Finding the pressure that gives AlGa3B2N6 (Cm) a chosen volume per atom

Calculations with LDA in CP2K are used to find the pressure at which AlGa3B2N6 (Cm) has a volume per atom of 8.76 Å³. A deviation of up to 0.02 Å³ is accepted. Runs can only be done at 0, 2.5, 5 and 10 GPa.

The search starts at 2.5 GPa. The result is 9.02 Å³. The current result is too high, and pressure lowers the volume per atom. The search therefore continues with 5 GPa, which gives 8.93 Å³.

Drawing a straight line through the last two results puts the target near 9.7 GPa. The next run is at 10 GPa, the nearest setting available, and gives 8.76 Å³. This is within the tolerance. The search is complete.